The aim is to find the shear strain between [110] and [001] at which BaZrO3 (cubic perovskite) has a band gap of 3.59 eV, to within 0.01 eV. Calculations were carried out with r2SCAN in the unnamed code. The available settings are limited to 0, +1.5, +3 and +4.5 %.

Starting at 0 %, the calculation returns 3.73 eV. The value from the first run, taken at an end of the range, was too high. Since the search cannot go further in that direction, it proceeds to +3 %, where the value is 3.59 eV. As this lies within the tolerance around the target value, 3.59 eV, the search stops here after two runs.